You wanted to know what biaxial strain in the (100) plane brings the mean nearest-neighbour distance of Ta2O5 (Cmmm) to 1.9390 Å, give or take 0.0010 Å. I ran r2SCAN+rVV10 calculations in the unnamed plane-wave code to find out. I should mention that I'm limited to 0, +1.2, +2.4 and +3.6 %, and runs at any other setting aren't possible.

To begin with I did a run at +3.6 % and got 1.9538 Å. Because stretching a crystal usually moves its atoms apart, a value that is too high tells you which side of the range to search. I therefore went to +2.4 % and got 1.9463 Å. Going by a straight line through the two most recent runs, the target should lie near +1.2 %. I used the nearest available setting, +1.2 %, which gave 1.9384 Å. That falls within the tolerance, so no further runs were needed.